The aim is a mean nearest-neighbour distance of 2.6147 Å for WTeSe (P-3m1), within 0.0010 Å, and the setting to vary is the biaxial strain in the (0001) plane. Each run is an r2SCAN+D3(BJ) calculation in VASP. For this question I work with the settings -1, 0, +1 and +2 % only, because those are the ones at which a run can be done.

Starting at 0 %, I find 2.6009 Å. So far the result is too low, and I know that stretching a crystal usually moves its atoms apart. That points me to +1 %. It gives 2.6077 Å.

A linear estimate based on the last two runs points to about +2.0 %. At +2 %, the nearest available setting, the result is 2.6149 Å. This is near enough to 2.6147 Å, and the search is finished.